### Finding a crystal with a set maximum zone-centre phonon frequency without LO shift among crystals that contain zirconium

We searched 8 crystals that contain zirconium for one with a maximum zone-centre phonon frequency without LO shift of 273.7 cm⁻¹ (within 8.0 cm⁻¹). Candidates were calculated one after another with PBEsol in the unnamed plane-wave code. Values of bulk modulus for all candidates were available from earlier calculations:

```
candidate           bulk modulus (GPa)
ZrTi2N (Cmmm)                    149.0
Ba2ZrTiSe6 (Fm-3m)                66.4
Zr3CN2 (P-3m1)                   256.6
Sc2ZrN3 (P-3m1)                  230.6
ZrO2 (P4_2/nmc)                  189.4
Ba2ZrTiS6 (Fm-3m)                 79.8
ZrTi2C (Cmmm)                    131.1
ZrMo3CN3 (P3m1)                  334.9
```

Earlier results had shown that, for crystals that contain zirconium, the bulk modulus and maximum zone-centre phonon frequency without LO shift mostly rise together, a higher bulk modulus going with a higher maximum zone-centre phonon frequency without LO shift. This informed the choice. A first calculation for ZrTi2C gave 644.7 cm⁻¹. Too high. The next candidate, Ba2ZrTiSe6, had a lower bulk modulus of 66.4 GPa and came out at 270.9 cm⁻¹. This crystal met 273.7 cm⁻¹, which ended the search after two runs.